Determination of the share of Br replaced by I at which LiBr (rock salt) attains a specified lattice parameter a

For LiBr (rock salt), runs with LAK in VASP were used to locate the share of Br replaced by I that gives a lattice parameter a of 5.986 Å ± 0.020 Å. The search is restricted to the computed settings, namely 0, 25, 50 and 75 %.

At 50 %, the initial calculation yields 5.847 Å.

As the result falls short of the target and its dependence is not yet known, a further run is made at 75 %. It gives 5.986 Å. With this result the target of 5.986 Å is met within the tolerance, and the search ends.